Among 12 carbon interstitials, I want the one whose defect formation energy comes to 3.58 eV within 0.10 eV. The defect formation energy is calculated with SevenNet-0 in SevenNet, candidate by candidate. I collect the maximum shift of a host atom of each candidate from earlier calculations in the table below.

```json
[
  {"candidate": "MoN", "crystal structure": "P6_3mc", "defect": "C interstitial, cell of 33 atoms", "max. shift of a host atom (Å)": 0.94},
  {"candidate": "IrMo", "crystal structure": "R-3m", "defect": "C interstitial, cell of 33 atoms", "max. shift of a host atom (Å)": 0.19},
  {"candidate": "ScBC", "crystal structure": "P6_3/mmc", "defect": "C interstitial, cell of 25 atoms", "max. shift of a host atom (Å)": 0.66},
  {"candidate": "ScN", "crystal structure": "rock salt", "defect": "C interstitial, cell of 55 atoms", "max. shift of a host atom (Å)": 0.58},
  {"candidate": "TiAl4Ni", "crystal structure": "Amm2", "defect": "C interstitial, cell of 37 atoms", "max. shift of a host atom (Å)": 0.26},
  {"candidate": "Al2Cu", "crystal structure": "P-3m1", "defect": "C interstitial, cell of 28 atoms", "max. shift of a host atom (Å)": 0.07},
  {"candidate": "NbC", "crystal structure": "zinc blende", "defect": "C interstitial, cell of 33 atoms", "max. shift of a host atom (Å)": 0.21},
  {"candidate": "Nb3Sn", "crystal structure": "Pm-3n", "defect": "C interstitial, cell of 33 atoms", "max. shift of a host atom (Å)": 0.15},
  {"candidate": "C", "crystal structure": "diamond", "defect": "C interstitial, cell of 55 atoms", "max. shift of a host atom (Å)": 0.61},
  {"candidate": "SiC", "crystal structure": "R3m", "defect": "C interstitial, cell of 41 atoms", "max. shift of a host atom (Å)": 0.64},
  {"candidate": "La2TiMoN4", "crystal structure": "P-6m2", "defect": "C interstitial, cell of 33 atoms", "max. shift of a host atom (Å)": 0.61},
  {"candidate": "HfSiC2", "crystal structure": "R3m", "defect": "C interstitial, +2.25% biaxial strain in the (0001) plane, cell of 29 atoms", "max. shift of a host atom (Å)": 0.56}
]
```

In earlier results for carbon interstitials, maximum shifts of a host atom and defect formation energies mostly rise together, a larger maximum shift of a host atom with a higher defect formation energy. That guides which candidate I try.

The first crystal I calculate is the C interstitial in HfSiC2, with a defect formation energy of 1.03 eV. Too low. I switch to a larger maximum shift of a host atom, choosing the C interstitial in MoN at 0.94 Å: 3.51 eV. This is the crystal I was looking for, and the search ends after two runs.